### Finding the pressure that gives CsBr (CsCl type) a set density

Which pressure gives CsBr (CsCl type) a density of 5.08 g/cm³, within 0.06 g/cm³? Runs with PET-MAD-S 1.6 in UPET 0.3.1 settle it. Only 0, 1.5, 3 and 6 GPa are available as settings for the runs.

Starting point: 0 GPa, giving 4.37 g/cm³. So far the result is too low, and pressure raises the density. The search therefore moves to 3 GPa and obtains 5.05 g/cm³. The result is close enough to 5.08 g/cm³, and the search ends here.